Using UPET with PET-OMat-S, we calculate the Debye temperature of 10 crystals of space group Cm, one at a time, looking for a value of 404.1 K within 8.0 K. The following table gives the mean nearest-neighbour distance for each candidate, as found in earlier calculations.

| candidate | mean nearest-neighbour distance (Å) |
|---|---|
| Co4Ni2Ru | 2.4728 |
| Zn2CdHg3Te3S3 | 2.5286 |
| CoCu5Pt | 2.5320 |
| TaAl6Cu2Mo2 | 2.6280 |
| YAlIn2N4 | 2.0492 |
| IrRuW2O10 | 1.9036 |
| Sn5C3 | 2.2982 |
| VMoH | 1.7986 |
| CaMnSeS | 2.7272 |
| Zn4Be2Se3S3 | 2.2651 |

For crystals of space group Cm, previous calculations suggest that as the mean nearest-neighbour distance rises, the Debye temperature tends to fall. We choose the next candidate on that basis.

The search begins with CaMnSeS, for which the result is 321.8 K. The result is below the target, so we move to a crystal with a smaller mean nearest-neighbour distance. We choose Co4Ni2Ru (2.4728 Å), which gives 469.7 K. A linear estimate from the last two results suggests a mean nearest-neighbour distance of about 2.5856 Å. Among those left, TaAl6Cu2Mo2 is nearest, with 2.6280 Å. Its result is 402.8 K. This crystal meets the requirement, so no further candidates need to be checked.